This section finds the biaxial strain in the (0001) plane giving AlGaIn2O6 (R3) a volume per atom of 10.891 Å³, within 0.020 Å³, using PBE calculations in VASP. The permitted settings are -3, -2, -1 and 0 %. No other values can be requested.

The search starts at 0 %, which gives 11.039 Å³. -2 % is chosen next. The value so far is too high, and stretching a crystal usually gives it more volume. The run with -2 % gives 10.765 Å³. A linear estimate based on the last two runs gives -1.1 %. The closest available setting is -1 %. It yields 10.901 Å³. That lies within the tolerance, so no further runs are made.